Selecting among single layers that contain selenium by their minimum direct gap

Using rev-vdW-DF2 in CP2K, we went through 13 single layers that contain selenium one candidate at a time, looking for one with a minimum direct gap of 1.97 eV, within 0.04 eV. For reference, the table below lists the mean nearest-neighbour distance of each candidate, taken from earlier calculations.

| candidate | mean nearest-neighbour distance (Å) |
|---|---|
| MoSeS | 2.4616 |
| InGeSbSe4 | 2.7428 |
| GaSe | 2.4720 |
| WMoSe3S | 2.4773 |
| In2BiSbTe3Se3 | 2.8102 |
| Ge2TeSe | 2.6766 |
| Pb2TeSe | 2.9404 |
| In2TeSe | 2.7804 |
| Sn2Se3S | 2.6973 |
| GeSb2Te3Se | 2.9596 |
| GeSn2Se6 | 2.6559 |
| Sn2TeSe | 2.8866 |
| PtSnSe3S | 2.5231 |

Earlier work on single layers that contain selenium shows that their mean nearest-neighbour distance and minimum direct gap mostly move in opposite directions: a larger mean nearest-neighbour distance tends to mean a smaller minimum direct gap. This informs our choice. For PtSnSe3S, the first candidate, we obtain 1.26 eV. Being below the target, this calls for a candidate with a smaller mean nearest-neighbour distance. GaSe, at 2.4720 Å, gives 1.96 eV. This is close enough to 1.97 eV to satisfy the tolerance, and we take this crystal as the result.